The aim is to find the pressure at which Pd (fcc) has a volume per atom of 15.03 Å³, within 0.03 Å³. Each run is a PET-OMat-S calculation in UPET 0.3.1. Only the settings 0, 1.5, 3, 4.5 and 6 GPa are available for runs.

The first run, at 0 GPa, gives 15.33 Å³. Because pressure lowers the volume per atom, a value that is too high calls for a move toward 1.5 GPa. That run gives 15.19 Å³. A straight line through the last two runs reaches the target at about 3.2 GPa. The nearest available setting is 3 GPa, which gives 15.05 Å³. This matches the target within tolerance. Three runs in total.